Using SIESTA with LDA, a series of runs is made to locate the pressure at which the volume per atom of GeBiSbSe4 (I-4m2) matches 25.5 Å³ to within 0.1 Å³. It should be borne in mind that the workflow permits runs at 0, 2, 4 and 8 GPa alone.

The search begins at 8 GPa, where the value is 23.6 Å³.

The value so far is too low. Since pressure lowers the volume per atom, the next setting lies on the side this indicates, and 4 GPa gives 24.8 Å³.

The last two points, joined by a straight line, meet the target at around 1.7 GPa. Taking the nearest available setting, 2 GPa, the result is 25.5 Å³.

With this the target of 25.5 Å³ is met to within tolerance, and no further runs are needed.